At which strain along [100] under uniaxial stress does the volume per atom of ZrHf2TiN4 (C2/m) come to 11.015 Å³, within 0.010 Å³? We determine this with PBEsol in GPAW 26.7.0. Calculations are possible at -2, -1, 0, +1 and +2 % and at no intermediate or further settings.

A first calculation at -2 % gives 10.966 Å³.

So far the result is too low, and stretching a crystal usually gives it more volume. The search therefore continues with -1 % and obtains 11.012 Å³. This is close enough to the target of 11.015 Å³, which ends the search after two runs.